For ZrS2 (CdI2 type), the share of S replaced by Se is changed until the lattice parameter b comes to 3.6716 Å, within 0.0060 Å. Method: MACE-MPA-0+D3(BJ). Program: MACE 0.3.16. Runs are available only at 0, 25, 50, 75 and 100 %.

Starting at 75 % gives 3.7029 Å. The value is above the target. With one run the direction is not known, so the second run is at 50 %. Result: 3.6818 Å. The value moved the right way, not far enough. Going on to 25 % gives 3.6538 Å. No setting meets the target. The target of 3.6716 Å lies between the results for 25 % and 50 %, but neither is within the tolerance. The closest is 50 %, with 3.6818 Å. A straight line between the two results reaches 3.6716 Å at about 41 %.

The table below gives every run described above, in order.

```
share replaced (%)	b (Å)
75	3.7029
50	3.6818
25	3.6538
```